The task is to find a crystal with a maximum zone-centre phonon frequency without LO shift of 383 cm⁻¹, within 20 cm⁻¹, among 10 crystals of space group P-6m2. Each candidate is calculated separately with MACE-MPA-0 in MACE.

The bulk modulus of each candidate has been calculated before. The table that follows reports these results.

| candidate | bulk modulus (GPa) |
|---|---|
| ZrMoCS | 166 |
| AlGaIn2O6 | 168 |
| InNiSn2 | 56 |
| AlCu6Rh | 143 |
| Lu2ScAlO6 | 162 |
| Mn2PCl | 47 |
| AlGaW4C2 | 217 |
| Cu6AgPt | 137 |
| TaNb2CN2 | 327 |
| ErCo4Si | 159 |

In earlier results for crystals of space group P-6m2, the bulk modulus and the maximum zone-centre phonon frequency without LO shift mostly rise together, so a higher bulk modulus points to a higher maximum zone-centre phonon frequency without LO shift. This rule informs the choice. We begin with Mn2PCl, which gives 318 cm⁻¹. The next candidate, InNiSn2, has a higher bulk modulus of 56 GPa, since the last result was too low. It gives 179 cm⁻¹. With InNiSn2, the search moves away from the target. The bulk modulus clearly does not account for everything. We proceed nonetheless. The next candidate, Cu6AgPt, has a higher bulk modulus of 137 GPa, since the last result was too low. It gives 216 cm⁻¹. This is too low, so a crystal with a higher bulk modulus comes next. It is AlGaW4C2, with a bulk modulus of 217 GPa, and it gives 396 cm⁻¹. With this result the target is met within the tolerance. This crystal is the answer, and the search took four runs.